Adjustment of share of Te replaced by S to meet a lattice parameter a specification for PtTeSe (P3m1)

Target: a lattice parameter a of 3.927 Å for PtTeSe (P3m1), within 0.010 Å. The setting varied is share of Te replaced by S, and the lattice parameter a is calculated with PBE+D3(BJ) using VASP. Runs are available only at 0, 25, 50, 75 and 100 %.

The first run, at 75 %, gives 3.731 Å.
That is too low, and one run does not show which way to go. A second run at 50 % gives 3.790 Å.
Right direction, but short of the target. Going on to 25 % gives 3.854 Å.
Continuing in the same direction to 0 % yields 3.923 Å.
The result meets the target (3.927 Å) within tolerance. Search complete.

The table below gives every run from this memo, in order of execution.

```
share replaced (%),a (Å)
75,3.731
50,3.790
25,3.854
0,3.923
```